### Biaxial strain in the (001) plane required for a specified mean nearest-neighbour distance in BAs (zinc blende)

For BAs (zinc blende), the biaxial strain in the (001) plane is varied until the mean nearest-neighbour distance equals 2.098 Å within 0.002 Å. Each run is an RPBE calculation in SIESTA 5.4.2. Calculations can be carried out for -2.4, -1.6, -0.8 and 0 % only, and at no other setting.

The first run, at 0 %, gives 2.110 Å. Status: too high. Because stretching a crystal usually moves its atoms apart, the search moves to -1.6 %, which yields 2.092 Å. A straight line through the last two runs reaches the target at about -1.07 %. The nearest available setting is -0.8 %, which gives 2.101 Å. The results for the adjacent settings -1.6 % and -0.8 % enclose 2.098 Å, yet each lies outside the tolerance. The closest result belongs to -0.8 % and amounts to 2.101 Å. Joining the two results by a straight line gives an estimate of about -1.07 % for the target.

All runs described above are listed below in the order in which they were made.

```
strain (%)	mean nearest-neighbour distance (Å)
0	2.110
-1.6	2.092
-0.8	2.101
```